**Candidate search for a given elastic constant C33 among crystals of space group P3m1**

Which of 8 crystals of space group P3m1 has an elastic constant C33 of 67.16 GPa, within 4.00 GPa? The elastic constant C33 is calculated with PET-OMat-S in UPET for one candidate at a time. Previously calculated mean nearest-neighbour distances of the candidates are as follows.

| candidate | mean nearest-neighbour distance (Å) |
|---|---|
| TiCrSiC3 | 1.93 |
| GaBSbP3 | 2.21 |
| InAuSb2 | 2.75 |
| Al2BiP | 2.50 |
| ZrSiGe2 | 2.49 |
| Al4GaInSb6 | 2.71 |
| MgZnPbSe3 | 2.62 |
| Y2ScAlIn4N8 | 2.13 |

Earlier results for crystals of space group P3m1 show that those with a larger mean nearest-neighbour distance mostly have a lower elastic constant C33. This guides the choice of candidates. Starting with Y2ScAlIn4N8, the calculation gives 179.99 GPa. Above target. MgZnPbSe3, whose mean nearest-neighbour distance is larger at 2.62 Å, gives 66.31 GPa. With a target of 67.16 GPa, this crystal meets the criterion, and no further crystals are needed.